I searched for the biaxial strain in the (0001) plane at which the strain normal to the plane of ZnSiN2 (P3m1) is -0.85 %, give or take 0.08 %, using PBE+D3(BJ) in CP2K. The setup allows runs at -2, -1, +1 and +2 %, but not at any other setting.

At +1 %, the first result was -0.42 %. With the current value too high, and given that a crystal that is stretched in a plane usually gets thinner across it, the sensible next step was +2 %. It produced -0.83 %. Since that falls inside the tolerance, no further runs were needed. In total it took two runs.